Here the biaxial strain in the (001) plane is varied until the band gap of Si2GeN4 (Cc) comes to 4.666 eV, allowing 0.009 eV either way. Each run is an mBJ calculation in VASP. Before these calculations, the structures had been relaxed with a different method, PBEsol. Only the following settings can be run: -2.25, -1.5, -0.75 and 0 %.

I started at −2.25 %, which gives 4.853 eV.

At an end of the range, the first value was too high. There is nothing further out to try, so the search steps inward to −1.5 %, where the value is 4.823 eV.

The change was in the right direction, only too small. Continuing to 0 % gives 4.668 eV.

That falls within the tolerance around the target, which ends the search.